I am searching for the biaxial strain in the (100) plane that brings the mean nearest-neighbour distance of YIn3N4 (Cmmm) to 2.3322 Å, within 0.0020 Å. Each run is a MACE-MPA-0 calculation in MACE 0.3.16. Runs are possible at -1.5, -0.75, 0, +0.75 and +1.5 % and at no other setting.

Starting at −0.75 %, I get 2.3481 Å. So far the result is too high. I know that stretching a crystal usually moves its atoms apart, so the next setting to try was −1.5 %. It gave 2.3328 Å. Good enough: the result is within tolerance, and I made two runs in total.